# Setting the in-plane stress of Ti4Si3Ge (Pmmm) by biaxial strain in the (010) plane

At what biaxial strain in the (010) plane does the in-plane stress of Ti4Si3Ge (Pmmm) reach 4.0 GPa, within 0.4 GPa? We answer this with PBEsol calculations in GPAW. The settings open to us are limited to -2, -1, +1 and +2 %.

Starting at −2 %, we obtain −4.8 GPa. The value so far is too low. Since more stretching needs more tensile stress, the next run uses −1 %, which gives −2.4 GPa.

From the last two runs, a linear estimate gives roughly +1.7 %. The run at +2 %, the closest available, yields 3.8 GPa. Close enough to 4.0 GPa, so the search is complete.